For Si5C7 (Cm), the biaxial strain in the (010) plane is sought at which the density equals 2.953 g/cm³ to within 0.006 g/cm³. The runs are done with PBEsol in the unnamed plane-wave code. Runs are available only at -1, -0.5, 0, +0.5 and +1 %.

The first run, at 0 %, gives 2.977 g/cm³. It is known that stretching a crystal usually lowers its density. The value so far being too high, +1 % was chosen next and gave 2.921 g/cm³. A linear estimate points to roughly +0.43 %, so the next run is at the nearest setting, +0.5 %. It gives 2.949 g/cm³. The value is close enough to the target, so no further run is needed. The search took three runs.